At which biaxial strain in the (001) plane does CoNiSi4 (P4/mmm) reach a density of 5.04 g/cm³, within 0.01 g/cm³? We determine this by PBE calculations with VASP. No settings other than -3.6, -2.4, -1.2 and 0 % can be used for a run.

At 0 %, the first calculation gives 4.90 g/cm³. Known from physics: stretching a crystal usually lowers its density. With the current value too low, the search moves to −1.2 % and obtains 4.95 g/cm³. From a linear estimate through the two most recent runs, the target should lie at about −3.4 %. The next run is at −3.6 %, the nearest available setting, and gives 5.04 g/cm³. The result is within the tolerance, which completes the search. In total we made three runs.